Task: tune the shear strain between [110] and [001] until NbAlRu2 (P4/mmm) has a maximum zone-centre phonon frequency without LO shift of 385.76 cm⁻¹, within 0.40 cm⁻¹. All runs are PET-OMAD-S in UPET. The available settings are limited to 0, +2.25, +4.5 and +6.75 %, and the answer must be sought among these.

The first run, at 0 %, gives 377.73 cm⁻¹.

Since the first run already used an extreme setting and its value was too low, the search can only move one way. +2.25 % is next and gives 378.40 cm⁻¹.

The last step helped but didn't reach the target. Next, +4.5 %, with 381.23 cm⁻¹.

Drawing a straight line through the last two points puts the target near +8.1 %. So next is +6.75 %: 385.75 cm⁻¹.

This falls within the tolerance of the target, and the search ends after four runs.